**Share of W replaced by Ta as a means of setting the density of HfWN2 (P-6)**

At which share of W replaced by Ta does the density of HfWN2 (P-6) come to 13.966 g/cm³, to within 0.030 g/cm³? Calculations with PBE in VASP are used to answer this. Calculations are available only at the following settings: 0, 33.3, 66.7 and 100 %.

At 100 %, the initial calculation yields 13.317 g/cm³.

At the extreme setting used first, the value was too low. This leaves only the settings on one side to be tried. The run at 33.3 % gives 13.766 g/cm³.

Linear estimation from the two latest results suggests a setting of about 4 %. The nearest one available, 0 %, returns 13.951 g/cm³.

The deviation from the target is within the tolerance, and the search stops here.